# Si (diamond): adjusting biaxial strain in the (111) plane to reach a given mean nearest-neighbour distance

Target: a mean nearest-neighbour distance of 2.3525 Å for Si (diamond), to within 0.0005 Å, by varying the biaxial strain in the (111) plane. Calculations were done with modified Tersoff in LAMMPS 22 Jul 2025. The settings open to us are limited to -1.5, 0, +1.5 and +3 %.

The first run, at +3 %, gives 2.3563 Å. The value so far is too high. Since stretching a crystal usually moves its atoms apart, the next run uses +1.5 %, which gives 2.3535 Å. The change was in the right direction but too small, so the next run is at 0 %, giving 2.3508 Å. 2.3525 Å falls between the results for 0 % and +1.5 %, two adjacent settings, but neither result is within the tolerance, so no setting qualifies. The best is +1.5 %, with 2.3535 Å. A straight line between them meets the target at roughly +0.9 %.